For Ga8As3P5 (Pm), we searched for the biaxial strain in the (100) plane at which the mean nearest-neighbour distance equals 2.4126 Å to within 0.0006 Å, using PBE as implemented in VASP. Only the settings 0, +0.5, +1 and +1.5 % are accessible in these calculations.

At 0 %, the first calculation yields 2.4003 Å. At this point the value is too low. It is known that stretching a crystal usually moves its atoms apart. Following this, we chose +0.5 %, which gives 2.4049 Å. Fitting a straight line to the last two points gives an estimate of about +1.34 %. The next run is at the nearest available setting, +1.5 %, and gives 2.4123 Å. With this, the target of 2.4126 Å is met within the tolerance, and the search is finished after three runs.